The question here is at which biaxial strain in the (100) plane the volume per atom of AlInP2 (P-4m2) reaches 22.748 Å³, within 0.040 Å³. I answer it with calculations using PBEsol in Quantum ESPRESSO 7.5. The setup allows runs at 0, +0.8, +1.6 and +2.4 %, with no settings in between or beyond these.

I start at +0.8 %, which gives 22.993 Å³.

The value so far is too high. Since stretching a crystal usually gives it more volume, the next run moves to 0 %, which gives 22.751 Å³. The target of 22.748 Å³ is now met within the tolerance, so the search ends after two runs.